### Search over pressure for the target shortest interatomic distance of Al (P6_3/mmc)

The goal is the pressure that brings the shortest interatomic distance of Al (P6_3/mmc) to 2.843 Å, with a tolerance of 0.004 Å. The runs use PBEsol in the unnamed plane-wave code. Our setup supports runs at -1, 0, 0.3, 0.7, 1.5, 5 and 7.5 GPa only.

At 0 GPa, the first calculation yields 2.829 Å.

The value so far is too low. Since pressure usually brings the atoms closer together, the search moves to −1 GPa, which gives 2.840 Å. This lies within the tolerance of the target, so the search ends here.